The task is to find, among 13 crystals of three elements, a crystal with a formation energy of −0.784 eV/atom within 0.050 eV/atom. We calculate one candidate after another with PBE+rVV10L, using VASP. From earlier calculations, I already know the mean nearest-neighbour distance of every candidate:

```
candidate     structure  mean nearest-neighbour distance (Å)
VWSi       half-Heusler                                2.551
Sr5AlHg4         P4/mmm                                3.429
TiSn2Te6          P-3m1                                2.919
PtSnTe4            P3m1                                2.853
HfNbC2           P4/mmm                                2.277
LiTaO3             R-3c                                1.976
TaVN2              Pmm2                                2.143
Fe6NiPt          P4/mmm                                2.498
Ti2SeS3            P3m1                                2.463
WMoS4             P-6m2                                2.413
TaNbN2            P-6m2                                2.210
BaAgAs         P6_3/mmc                                2.944
Re2SeS3            P3m1                                2.422
```

To choose the next candidate, I rely on earlier results for crystals of three elements: those with a larger mean nearest-neighbour distance mostly have a higher formation energy. Our first calculation treats Fe6NiPt and gives a formation energy of −0.013 eV/atom. Because the result is too high, we move to a smaller mean nearest-neighbour distance and choose TaVN2 (2.143 Å). Its result is −1.212 eV/atom. Drawing a straight line through the last two points, we find the target at a mean nearest-neighbour distance of roughly 2.270 Å. We choose HfNbC2, whose mean nearest-neighbour distance of 2.277 Å lies closest, and obtain −0.794 eV/atom. That is close enough to −0.784 eV/atom, and the search ends with this crystal.